At which pressure does the density of TiSi4C5 (R3m) reach 3.486 g/cm³, within 0.005 g/cm³? We answer this with LDA calculations in Quantum ESPRESSO 7.5. The choice of setting is limited to 0, 2, 4 and 6 GPa.

The first run, at 0 GPa, gives 3.451 g/cm³.

The current result is too low. It is known that pressure raises the density. This points to 2 GPa, which gives 3.483 g/cm³. That is close enough to 3.486 g/cm³. No further runs are needed.